Among crystals of space group R3m that contain phosphorus, a crystal with a given formation energy

Here 9 crystals of space group R3m that contain phosphorus are searched for a formation energy of -0.449 eV/atom, within 0.010 eV/atom, with one candidate at a time calculated by PBEsol in the unnamed plane-wave code.

Each candidate's mean atomic mass is known beforehand and appears in the table below.

```json
[
  {"candidate": "Al7As6P", "mean atomic mass (u)": 47.81},
  {"candidate": "AlGa4P5", "mean atomic mass (u)": 46.07},
  {"candidate": "Zn2Pb2As3P", "mean atomic mass (u)": 100.11},
  {"candidate": "Ga2In3As3P2", "mean atomic mass (u)": 77.06},
  {"candidate": "Ga4In3P7", "mean atomic mass (u)": 60.01},
  {"candidate": "AlGa4As2P3", "mean atomic mass (u)": 54.86},
  {"candidate": "GaIn3SbP3", "mean atomic mass (u)": 78.61},
  {"candidate": "Mn3PO7", "mean atomic mass (u)": 27.98},
  {"candidate": "In4SbAsP2", "mean atomic mass (u)": 89.74}
]
```

Since earlier results for crystals of space group R3m that contain phosphorus show a higher mean atomic mass mostly going with a higher formation energy, the candidates are chosen accordingly.

1. For Ga2In3As3P2, the first candidate, the result is -0.218 eV/atom.
2. Too high a result calls for a lower mean atomic mass, and Ga4In3P7, with 60.01 u, gives -0.288 eV/atom.
3. Next, because the value is too high, comes AlGa4As2P3, whose mean atomic mass of 54.86 u is lower. Its result is -0.393 eV/atom.
4. Linear estimation from the last two results suggests a mean atomic mass of about 52.11 u. Nearest among those left is Al7As6P, with 47.81 u, which gives -0.454 eV/atom.

This ends the search: Al7As6P gives -0.454 eV/atom, after four runs.